## Looking for the right minimum direct gap among crystals of space group C2/m that contain oxygen

Which of 10 crystals of space group C2/m that contain oxygen has a minimum direct gap of 4.17 eV, within 0.20 eV? To find out, we calculate the minimum direct gap with HSE06 in VASP 6.6.1, one candidate at a time. The structures themselves were not relaxed in these calculations. That step had been done earlier with PBE. What we already know is the mean atomic mass of each crystal:

\begin{tabular}{lr}
\hline
candidate & mean atomic mass (u) \\
\hline
Ba2LaNbO6 & 60.2 \\
HgSiO3 & 55.3 \\
Ba2LaTaO6 & 69.1 \\
Bi4PBrO4 & 101.1 \\
Mg3ZnO4 & 25.3 \\
AlInO3 & 38.0 \\
Bi4PClO4 & 96.6 \\
Li5TaO5 & 26.9 \\
Bi4PIO4 & 105.8 \\
Mg2As2O7 & 28.2 \\
\hline
\end{tabular}

Previous results give us a rule of thumb for crystals of space group C2/m that contain oxygen. When their mean atomic mass is higher, their minimum direct gap is mostly smaller, and this guides the choice.

We start with Mg2As2O7, which comes out at 4.86 eV. The value lies above the target. A crystal with a higher mean atomic mass should help, so AlInO3 (38.0 u) is next, giving 4.17 eV. With this result, the search is over: this is the crystal we wanted, found after two runs.